**Finding the pressure that gives SiO2 (P4_32_12) the wanted density**

This entry tracks the search for the pressure that brings the density of SiO2 (P4_32_12) to 2.992 g/cm³, within 0.040 g/cm³, using PBEsol calculations in GPAW 26.7.0. We only have calculations at 0, 2.5, 5, 7.5 and 10 GPa, so those are the settings to choose from.

The first run, at 0 GPa, gives 2.276 g/cm³. The value so far is too low. Since pressure raises the density, the next setting to try is 2.5 GPa, which gives 2.607 g/cm³. A straight line through the last two runs reaches the target at about 5.4 GPa. The nearest available setting is 5 GPa, which gives 2.822 g/cm³. A linear estimate from the last two runs points to about 7.0 GPa. We use 7.5 GPa, the closest setting available, and get 2.978 g/cm³. That result is within the tolerance, which ends the search.

To keep track, the runs above are listed again in the table, in the same order in which they were made.

```json
[
  {"pressure (GPa)": 0, "density (g/cm³)": 2.276},
  {"pressure (GPa)": 2.5, "density (g/cm³)": 2.607},
  {"pressure (GPa)": 5, "density (g/cm³)": 2.822},
  {"pressure (GPa)": 7.5, "density (g/cm³)": 2.978}
]
```